At which biaxial strain in the (100) plane does the band gap of Ti2N2O (Cmc2_1) come to 2.47 eV, within 0.01 eV? Calculations with r2SCAN in VASP 6.6.1 are used to answer this. Only the settings -3, -2, -1 and 0 % were available for the runs.

At 0 %, the first run yields 2.42 eV. With the first setting already at the limit of the range and its result too low, every remaining candidate lies on one side. Next in line is -2 %, with a result of 2.50 eV. According to a straight line through the two latest runs, the target should be met near -1.3 %. The nearest setting, -1 %, gives 2.46 eV. This is within the tolerance, and the search ends after three runs.